Which of the crystals of space group P4/mmm reaches the wanted minimum direct gap?

Which of 11 crystals of space group P4/mmm has a minimum direct gap of 1.084 eV, within 0.100 eV? We calculate the minimum direct gap one candidate at a time with revPBE in FLEUR. The crystal structures come from an earlier relaxation with PBEsol.

Each candidate comes with a known mean atomic mass, listed below.

```
candidate  mean atomic mass (u)
Sr2ZrSnO6                  48.1
Sr2TiSnO6                  43.8
HfTiO4                     48.4
Pb2SeS                    131.4
Ba2ZrSnO6                  58.1
Li2AgN                     33.9
TiSnPb2O6                  67.7
CsGeI2Br                  107.8
Mg2SeS                     39.9
SnPb3Te4                  156.3
HfSnO4                     60.2
```

The choice follows a trend from earlier results for crystals of space group P4/mmm: where the mean atomic mass is higher, the minimum direct gap is mostly smaller.

First we calculate HfTiO4 and obtain 1.452 eV. The last value lies above the target, so the next candidate needs a higher mean atomic mass. We choose HfSnO4 (60.2 u), which gives 1.051 eV. This crystal meets the criterion, and the search closes.